The pressure at which the mean nearest-neighbour distance of TiSiO4 (R-3m) equals 1.6437 Å within 0.0020 Å is sought. Calculations are carried out with rigid-ion Morse in LAMMPS. No setting other than 0, 2, 4 and 8 GPa can be used in a run.

The search is started at 0 GPa, where 1.6752 Å is found. So far the result is too high. It is known that pressure usually brings the atoms closer together. The search is therefore moved to 2 GPa, and 1.6665 Å is obtained. A straight line through the last two runs reaches the target at about 7.2 GPa. The nearest available setting, 8 GPa, is used next and gives 1.6435 Å. At 8 GPa, the calculated value of 1.6435 Å is sufficiently close to the target, so no further runs are needed.